Looking for the share of As replaced by Sb that gives Ga5InAs3P3 (Pm) a band gap of 1.018 eV (within 0.010 eV). Using HSE06@PBE in GPAW. Relaxation was done separately, with PBEsol. The available settings are 0, 33.3, 66.7 and 100 %. Nothing in between can be run.

Started at 66.7 %. Result: 0.982 eV. Under the target. A second setting is needed, 100 %. Result is 0.840 eV.

Wrong way. Tried the other side, at 0 %: 1.630 eV. Between 0 % and 66.7 %, then. Ran 33.3 %. Result: 1.019 eV. Close enough to 1.018 eV. Search done after four runs.

Table of runs, in order:

```
share replaced (%)  band gap (eV)
66.7                        0.982
100                         0.840
0                           1.630
33.3                        1.019
```